**Mg2Zn3Hg3S8 (P3m1) and its volume per atom: a scan of biaxial strain in the (0001) plane**

Runs with PBE in VASP 6.6.1 are used to determine the biaxial strain in the (0001) plane at which Mg2Zn3Hg3S8 (P3m1) has a volume per atom of 23.66 Å³, within 0.06 Å³. The settings open to calculation are limited to -2, -1, 0, +1 and +2 %.

The first run, at +2 %, gives 23.95 Å³.
At this stage the result is too high. It is known that stretching a crystal usually gives it more volume, so the search moved to 0 %, which gave 23.37 Å³.
A linear estimate from the last two runs puts the target at roughly +1.0 %. The closest setting available is +1 %, and it gives 23.66 Å³.
That is close enough to the target of 23.66 Å³, and the search stops after three runs.